Selecting from crystals of space group R3m by their minimum direct gaps

The task is to find, among 9 crystals of space group R3m, one whose minimum direct gap is 2.682 eV within 0.080 eV. Candidates are calculated one by one with r2SCAN+D4, using VASP 6.6.1. Relaxation of the crystal structures had been carried out with PBE before the present calculations.

The table below lists the mean atomic mass of each candidate, which is already known.

| candidate | mean atomic mass (u) |
|---|---|
| GaInP2 | 61.6 |
| Al3InAs4 | 61.9 |
| MgZn4SeS4 | 49.3 |
| Al2AsP | 40.0 |
| AlIn3As4 | 83.9 |
| Li4GaIn3Se8 | 67.1 |
| MgGa2O4 | 32.5 |
| Zn7Se5S2 | 65.5 |
| Cd2SeS | 84.0 |

Among crystals of space group R3m, a higher mean atomic mass has mostly gone together with a smaller minimum direct gap in earlier results, and the search makes use of this. The first candidate is Zn7Se5S2, whose minimum direct gap comes out at 1.740 eV. Being too low, the value points to a lower mean atomic mass. Accordingly, MgZn4SeS4 (49.3 u) is calculated next, giving 2.264 eV. Fitting a straight line to the last two results gives about 36.4 u as the mean atomic mass for the target. With 40.0 u, Al2AsP is the nearest candidate left, and it comes out at 2.631 eV. This crystal is the one sought, and the search ends after three runs.